For MoTeSe (single layer), the strain along the line at right angles to a shortest lattice vector under uniaxial stress is sought at which the band gap comes to 1.597 eV within 0.007 eV. The runs use HSE06@PBE in GPAW 26.7.0. The geometries used here had been relaxed with PBE. Calculations are available only at the following settings: -1.2, 0, +1.2 and +2.4 %.

At +1.2 %, the first run yields 1.548 eV. The result lies below the target, and one run cannot show which way to move. The run at +2.4 % gives 1.497 eV.

A straight line through the two latest runs gives about 0.0 %. Rounded to the nearest setting, 0 %, the run yields 1.593 eV. The value falls inside the tolerance around the target, 1.597 eV, and the search ends.